Among 11 crystals of four elements, we look for one with a volume per atom of 10.81 Å³, within 0.80 Å³. The volume per atom is calculated with PBEsol using VASP, for one candidate after another. For each candidate we already know the mean atomic mass, as the following table shows.

```
candidate    structure  mean atomic mass (u)
Al4Ga3As2P5        R3m                    44
La2CdAu4Ge        R-3m                   156
ZnGeCS            Pmm2                    46
Mg4TeSeS2           Pm                    46
ScSnSe2I         I-4m2                    90
Ba2ScTaO6       P4/mmm                    60
Hf2TiNbO8        P-4m2                    52
TiAlSb2O6         Pmm2                    41
Cd2HgTe2Se        P3m1                   127
TaWMo2Si8         Cmm2                    65
Na4IrRuO6           C2                    40
```

For crystals of four elements, a higher mean atomic mass has mostly gone together with a larger volume per atom in earlier results. We use this to decide which candidate to try.

We begin with Mg4TeSeS2. Its volume per atom comes out as 25.81 Å³. This is above the target. A lower mean atomic mass should help. Na4IrRuO6 has a mean atomic mass of 40 u, and its result is 11.18 Å³. Since the result lies within the tolerance of the target, this is the crystal we were searching for.